At which pressure does the lattice parameter c of GaInTe2 (I222) reach 8.22 Å, within 0.02 Å? Runs with r2SCAN in VASP 6.6.1 answer this. The available settings are 0, 1, 2, 3 and 4 GPa. No other setting can be run.

The first run, at 0 GPa, gives 8.48 Å. It is known that pressure usually shortens the lattice parameters. Because the current value is too high, the next run used 1 GPa and obtained 8.34 Å. By a straight line through the last two runs, the target lies at about 1.9 GPa. Taking the nearest setting, 2 GPa, the result is 8.22 Å. That result is within the tolerance, and the search stops after three runs.

The following table gathers these runs in the order in which they were made.

```
pressure (GPa)	c (Å)
0	8.48
1	8.34
2	8.22
```